Looking among crystals that contain caesium for one with a given bulk modulus

The search covers 10 crystals that contain caesium, looking for a bulk modulus of 31 GPa within 1 GPa, and each candidate is calculated individually with PBE in Quantum ESPRESSO.

The table below lists the formation energy for each candidate, taken from earlier calculations.

```
candidate	structure	formation energy (eV/atom)
Cs2Rb2PCl	R-3m	-0.765
CsRbSnBr6	F-43m	-1.334
CsScPBr	R3m	-1.257
CsPbF3	cubic perovskite	-2.524
Cs3NbO8	I-42m	-1.408
CsNa3F4	Pm-3m	-2.461
CsPbBr3	cubic perovskite	-1.399
CsTlBr2	P-3m1	-1.391
CsK3F4	Pm-3m	-2.656
CsLi3F4	Pm-3m	-2.301
```

Earlier results for crystals that contain caesium show that those with a higher formation energy mostly have a lower bulk modulus, which helps guide the choice of the next candidate.

1. The first candidate is CsTlBr2, and its bulk modulus comes out at 13 GPa.
2. The result is too low, so a crystal whose formation energy is lower comes next. That is CsNa3F4 (−2.461 eV/atom), which gives 31 GPa.

This crystal fits the requirement, so no further candidates need to be checked.